The question is which biaxial strain in the (0001) plane gives SiO2 (P3_221) an in-plane stress of 1.6 GPa, within 0.2 GPa. Runs at several settings with SCAN+rVV10 in VASP 6.6.1 answer it. For reference, the available settings are -2, -1, +1 and +2 %, and no others.

We begin at −1 %, which gives −1.0 GPa. A value that is too low calls for a change of setting, and more stretching needs more tensile stress. The next choice is +1 %, with a result of 0.8 GPa. A linear estimate from the last two runs puts the target near +1.9 %. The closest setting that can be used is +2 %, and it gives 1.7 GPa. The result meets the target within the tolerance, which ends the search after three runs.

Each run mentioned above is listed here, from first to last.

```
strain (%),in-plane stress (GPa)
-1,-1.0
1,0.8
2,1.7
```